The question is which of 15 crystals that contain gallium has a minimum direct gap of 2.09 eV, within 0.05 eV. I calculate the minimum direct gap with PBE+D3(BJ) in VASP 6.6.1, one candidate at a time. Before these calculations, all structures had been relaxed with PBEsol. I start from the mean atomic mass, which is available for all candidates:

| candidate | structure | mean atomic mass (u) |
|---|---|---|
| AlGaInAs3 | P3m1 | 72.72 |
| InGaZnO4 | R3m | 44.85 |
| GaAs | wurtzite | 72.32 |
| AlGa4SbAs4 | I-4m2 | 72.73 |
| ZnGa4CdO8 | F-43m | 41.76 |
| AlGaInAs3 | Imm2 | 72.72 |
| AlGaIn2N4 | Cm | 47.80 |
| AlGaIn2As4 | I-4 | 78.25 |
| AlGa2Sb3 | P3m1 | 88.62 |
| GaAlSb2 | R3m | 85.06 |
| GaInCdO4 | R3m | 51.56 |
| AlGa4As4N | I-4m2 | 61.96 |
| GaInAsP | Pmm2 | 72.61 |
| GaP | wurtzite | 50.35 |
| GaIn3As2P2 | Cm | 78.25 |

Earlier results for crystals that contain gallium show that those with a higher mean atomic mass mostly have a smaller minimum direct gap. This relation guides the choice among the candidates.

I began with AlGaIn2N4. Its minimum direct gap comes out as 0.77 eV.

Below the target, so next comes ZnGa4CdO8, whose mean atomic mass is lower at 41.76 u. It gives 2.11 eV.

This is the crystal I was looking for, so the search ends here.